Al5GaN6 (P31m): the biaxial strain in the (0001) plane for a given volume per atom

This search looks for the biaxial strain in the (0001) plane that gives Al5GaN6 (P31m) a volume per atom of 10.741 Å³ ± 0.020 Å³. The runs are made with PBEsol in VASP. Results can be obtained at -0.8, 0, +0.8 and +1.6 % only.

The first run is at 0 % and gives 10.612 Å³. So far the value is too low. It is known that stretching a crystal usually gives it more volume. This points to +0.8 % as the next setting. The result is 10.733 Å³. With 10.733 Å³ at +0.8 %, the target of 10.741 Å³ is met.